Choosing the strain along [001] under uniaxial stress that gives HfTiO4 (I-4m2) a wanted band gap

The question is at which strain along [001] under uniaxial stress the band gap of HfTiO4 (I-4m2) reaches 3.74 eV, within 0.01 eV. Calculations with HSE06 in VASP 6.6.1 answer it. The structures used here were not relaxed with the same method. Their relaxation had been done with PBEsol. We can run calculations at the following settings only: 0, +1, +2 and +3 %.

A first calculation at +2 % yields 3.82 eV. This value is too high. One run does not show which way to go. A second run is therefore made at +1 %. It gives 3.78 eV. A straight line through the two latest runs suggests about 0.0 %. The run is made at 0 %, the closest available setting. It gives 3.73 eV. The target of 3.74 eV is met at 0 %, with 3.73 eV.